Among 12 crystals of space group C2/m, we search for one whose Young's modulus equals 53.80 GPa to within 8.00 GPa. Each candidate is calculated in turn with SevenNet-0 in SevenNet 0.13.0.

The volume per atom of every candidate is already known from earlier calculations and is collected below.

```
candidate      volume per atom (Å³)
Sr4RuSbO8                     14.88
Sc6InN7                       11.63
Ba2Cu3AgO4                    17.73
LuGaAg2O4                     14.23
Y4NbBi2SbSe14                 28.49
ZnSiO3                         9.79
ZrHfTi4N6                     10.40
TaCd2N3                       12.95
Fe2Sb2O7                      14.59
Mg5HgO6                       10.63
TaNbRuO6                      11.78
HfTi2Nb3N6                    10.74
```

Earlier results for crystals of space group C2/m show that those with a larger volume per atom mostly have a lower Young's modulus. This trend guides the choice among the candidates.

1. We begin with ZrHfTi4N6, for which the calculation gives 300.81 GPa.
2. Being above the target, this result leads us to Y4NbBi2SbSe14, which has a larger volume per atom of 28.49 Å³. The calculation returns 36.58 GPa.
3. This is too low, so a crystal with a smaller volume per atom is chosen next: Ba2Cu3AgO4, with a volume per atom of 17.73 Å³. It gives 58.78 GPa.

This crystal is therefore the one being looked for, and the search stops.